I search 9 crystals that contain nitrogen for a band gap of 2.39 eV, allowing 0.09 eV. One candidate at a time, I compute the band gap with PBEsol in SIESTA.

Known in advance is the mean atomic mass of each candidate, as follows.

| candidate | structure | mean atomic mass (u) |
|---|---|---|
| Sc3Si6N11 | P4bm | 22.87 |
| Si2GeN4 | Imma | 26.40 |
| Ag2SeC2SN2 | Pm | 47.35 |
| Nb5MoN6 | P-6m2 | 53.71 |
| GaAl3N4 | Pm-3m | 25.84 |
| GaW3N | Pm-3m | 127.05 |
| Hf2SeN2 | Immm | 92.79 |
| Ta2Nb2SiN2 | I-4m2 | 86.26 |
| AlGa3Sb2N2 | Cm | 63.46 |

Earlier results for crystals that contain nitrogen show that those with a higher mean atomic mass mostly have a smaller band gap. I use this to choose the next candidate.

I begin with Ag2SeC2SN2 and get a band gap of 2.19 eV. The value is too low, so the next candidate is Si2GeN4, with a lower mean atomic mass of 26.40 u. It yields 1.66 eV. The value for Si2GeN4 moved the wrong way. The mean atomic mass is clearly not the only thing that counts, and I continue. Since that falls short, I pick Sc3Si6N11, with the lower mean atomic mass of 22.87 u. Its result is 2.35 eV. Sc3Si6N11 gives 2.35 eV, which lies within the tolerance. So the answer is Sc3Si6N11, found in three runs.